# TiTaC2 (Pmmn): finding the strain along [100] under uniaxial stress that gives the wanted density

I want to know at which strain along [100] under uniaxial stress the density of TiTaC2 (Pmmn) reaches 9.805 g/cm³, within 0.007 g/cm³. I answer this with r2SCAN calculations in the unnamed code. The available runs cover 0, +0.8, +1.6 and +2.4 % and nothing in between.

Starting at 0 %, I obtain 9.856 g/cm³.
With the value too high, I used what is known from physics: stretching a crystal usually lowers its density. That pointed me to +1.6 %, and the run gave 9.762 g/cm³.
The linear estimate from the last two points is +0.87 %. I take +0.8 % as the nearest available setting. It gives 9.809 g/cm³.
That is within the tolerance, so I ended the search here after three runs.